To find the biaxial strain in the (100) plane at which GaInAsN (Pmm2) has a Fermi velocity of 4.108 ×10⁵ m/s (within 0.090 ×10⁵ m/s), I ran PBEsol calculations in GPAW. We can run the calculations at -3, -2, -1 and 0 % and at no other setting.

A first calculation at 0 % returns 5.423 ×10⁵ m/s. The first result, taken at the outermost setting, exceeded the target. The search can only move one way from there, so -1 % followed, giving 4.664 ×10⁵ m/s. A straight line through the last two runs reaches the target at about -1.7 %. The nearest available setting is -2 %, which gives 4.070 ×10⁵ m/s. With this result inside the tolerance, the search is complete after three runs.